# Determination of the biaxial strain in the (0001) plane at which GaIn3SbAs3 (R3m) attains a specified in-plane stress

Calculations with MACE-MPA-0, carried out in MACE, were used to determine the biaxial strain in the (0001) plane at which the in-plane stress of GaIn3SbAs3 (R3m) equals -0.57 GPa within 0.10 GPa. Results exist for the settings -1, -0.5, +0.5 and +1 % only. Intermediate settings were not computed.

The first run, at +0.5 %, gives 0.50 GPa. As more stretching needs more tensile stress, and the value obtained so far was too high, the search continued with -0.5 %. The result was -0.51 GPa. This is within the tolerance, and the search ends here.